**Target band gap for CaCdBr4 (P2/m): search over strain along [001] under uniaxial stress**

The search looks for the strain along [001] under uniaxial stress that brings the band gap of CaCdBr4 (P2/m) to 2.688 eV within 0.005 eV, using LDA calculations in Quantum ESPRESSO. Crystal structures come from a prior relaxation with PBE+D3(BJ). Runs are possible only at -3, -1.5, 0, +1.5 and +3 %.

Starting at -3 %, the result is 2.742 eV.
The first run used an end of the available range and gave a value above the target. Only settings on one side remain, so -1.5 % is run next. It gives 2.737 eV.
The direction was right but the step too short. Going further, to +1.5 %, gives 2.687 eV.
That is close enough to 2.688 eV, and no further runs are made.
Interpolation between the runs puts an exact 2.688 eV at about +1.44 %.